# The formation energy of crystals that contain molybdenum: finding a suitable crystal

The problem is to find which of 11 crystals that contain molybdenum has a formation energy of -0.4029 eV/atom, within 0.0400 eV/atom. The formation energy is calculated with r2SCAN+rVV10 in the unnamed code, for one candidate at a time. The table below gives the mean atomic mass of every candidate, which is known beforehand.

```
candidate    structure  mean atomic mass (u)
TiMo3Se8         P-6m2                  80.6
W2MoS6            P3m1                  72.9
Pt2Mo2Te7Se         Pm                 129.5
NbMo3S8           Imm2                  53.1
Ta3WMo2         P4/mmm                 153.1
NbMoTe4          P-6m2                 116.5
TiMo3S8          P-6m2                  49.3
TiMo3Te8         P-6m2                 113.0
W2Mo2Te7Se          Pm                 127.6
Mo4Te3Se3S2       P3m1                  89.0
Mo2Se3S          P-3m1                  76.8
```

The choice is guided by a tendency seen in earlier results for crystals that contain molybdenum: a higher mean atomic mass mostly goes with a higher formation energy.

The first candidate is TiMo3Se8. Its formation energy comes out as -0.8476 eV/atom. Since the value is too low, the next candidate should have a higher mean atomic mass. We choose NbMoTe4 (116.5 u), which gives -0.4085 eV/atom. With -0.4085 eV/atom, NbMoTe4 meets the target of -0.4029 eV/atom. The search required two runs.